The question is at which pressure the density of Pd2Si (P-62m) reaches 9.89 g/cm³, within 0.02 g/cm³. I answer it with PBEsol calculations in the unnamed plane-wave code. The available runs cover 0, 2.5, 5 and 7.5 GPa, with nothing in between.

The first run, at 0 GPa, gives 9.62 g/cm³. So far the value comes out too low. I choose 2.5 GPa next because pressure raises the density, and it gives 9.73 g/cm³.

A straight line through the last two runs reaches the target at about 6.1 GPa. The nearest setting available is 5 GPa, and it gives 9.85 g/cm³. That is the right direction, but not yet far enough. At 7.5 GPa, further on, I get 9.95 g/cm³. Although 9.89 g/cm³ falls between the results for the neighbouring settings 5 GPa and 7.5 GPa, neither of them comes within the tolerance, so the search ends without a match. Of the two, 5 GPa comes closest with 9.85 g/cm³, and interpolating linearly between them puts the target near 6.0 GPa.